We search 12 crystals of space group P-3m1 for one with a band gap of 1.533 eV. A deviation of up to 0.100 eV is accepted. Each candidate is calculated in turn with r2SCAN in VASP. Before these calculations, the structures were relaxed with another method. That method was PBE+D3(BJ).

For every candidate, the mean atomic mass is known beforehand. The following table gives it.

<table>
<tr><th>candidate</th><th>mean atomic mass (u)</th></tr>
<tr><td>VSnTe4</td><td>113.3</td></tr>
<tr><td>ZrTaS4</td><td>66.7</td></tr>
<tr><td>Ga2S3</td><td>47.1</td></tr>
<tr><td>InAuI4</td><td>136.6</td></tr>
<tr><td>ZrHfS4</td><td>66.3</td></tr>
<tr><td>Al2InN3</td><td>35.1</td></tr>
<tr><td>VSnS4</td><td>49.6</td></tr>
<tr><td>GaInSe2</td><td>85.6</td></tr>
<tr><td>WTeS</td><td>114.5</td></tr>
<tr><td>ZrMo2O8</td><td>37.4</td></tr>
<tr><td>VSnSe4</td><td>80.9</td></tr>
<tr><td>MgAl2H8</td><td>7.8</td></tr>
</table>

Within crystals of space group P-3m1, crystals with a higher mean atomic mass mostly show a smaller band gap. This comes from earlier results. It guides which candidate we try. VSnTe4 is the first candidate. It gives a band gap of 0.000 eV. This result is too low. A crystal with a lower mean atomic mass is tried next. That is VSnSe4, with a mean atomic mass of 80.9 u. It gives 0.000 eV. The result is too low. The search moves to a lower mean atomic mass. The next candidate is Ga2S3, at 47.1 u. It yields 0.385 eV. This is below the target. A lower mean atomic mass should help. MgAl2H8 has a mean atomic mass of 7.8 u, and its result is 5.167 eV. By a straight line through the last two results, the target lies near a mean atomic mass of 37.7 u. We take ZrMo2O8, whose mean atomic mass of 37.4 u is closest among those left. It gives 3.540 eV. The search ends here without a match. The results so far, together with the rule that guided the search, place the wanted mean atomic mass between 37.4 u and 47.1 u. None of the untried candidates has a mean atomic mass in that range. The closest result was that of Ga2S3, at 0.385 eV.